We looked for the biaxial strain in the (111) plane at which Ge (Ia-3) has a density of 5.98 g/cm³, to within 0.01 g/cm³, using PBEsol in GPAW. The possible settings were -3, -2, -1 and 0 %, and runs were restricted to these.

At −2 %, the first calculation gave 5.90 g/cm³. Because stretching a crystal usually lowers its density and the last result was too low, the next setting followed directly: −3 %. Its run gave 5.98 g/cm³. With that, the target was met and the search was closed.